Locating the thickness of a film with (11-20) faces at which LiHfGa (P-6m2) attains a target density of states near the Fermi level

We determine the thickness of a film with (11-20) faces at which the density of states near the Fermi level of LiHfGa (P-6m2) reaches 0.99 states/eV per atom to within 0.01 states/eV per atom, using PBEsol calculations in SIESTA 5.4.2. All structures had been optimised with PBE before the present calculations. No settings other than 4.4, 6.6, 8.8 and 11 Å were included in the calculations.

An initial run at 6.6 Å yields 1.12 states/eV per atom.
As the result lies above the target and the direction of change is not yet known, a second calculation is carried out at 11 Å. It gives 0.99 states/eV per atom.
The target is reproduced within the tolerance, and the search terminates at this point.